This entry searches 10 crystals that contain antimony for one with an elastic constant C12 of 15 GPa, allowing 3 GPa. I calculate candidates in turn with r2SCAN, using the unnamed plane-wave code.

The mean nearest-neighbour distance of each candidate is known from earlier calculations and is listed below.

```
candidate	structure	mean nearest-neighbour distance (Å)
ScSb	rock salt	2.942
Ba2GaSbO6	P4/mmm	2.140
LaSb	rock salt	3.281
Al6SbAs5	P3m1	2.472
LaPtSb	P-6m2	2.888
Al3SbAs2	P3m1	2.492
YSb	rock salt	3.104
SnSb	rock salt	3.069
AlGa2Sb3	I-4m2	2.660
InSb	wurtzite	2.836
```

Earlier results for crystals that contain antimony show that those with a larger mean nearest-neighbour distance mostly have a lower elastic constant C12. This guides the choice of the next candidate.

1. I start with LaPtSb, which gives 131 GPa.
2. Since the value is too high, a larger mean nearest-neighbour distance is needed. LaSb has 3.281 Å and gives 17 GPa.

This is the crystal that was looked for, so the search ends here.